Our goal here is a Debye temperature of 767.9 K for BPO4 (I-4), within 4.0 K. We vary the pressure and calculate each setting with PBEsol in Quantum ESPRESSO. Here the calculations cover 0, 4, 8 and 16 GPa and no other settings.

The first run, at 8 GPa, gives 722.7 K.

That lands below the target. To see which way to go, we run a second time at 0 GPa and get 689.9 K.

A straight line through our last two results says about 19.0 GPa. We pick 16 GPa, the setting nearest to it, and get 766.3 K.

We now hit 767.9 K within the tolerance, which finishes the search after three runs.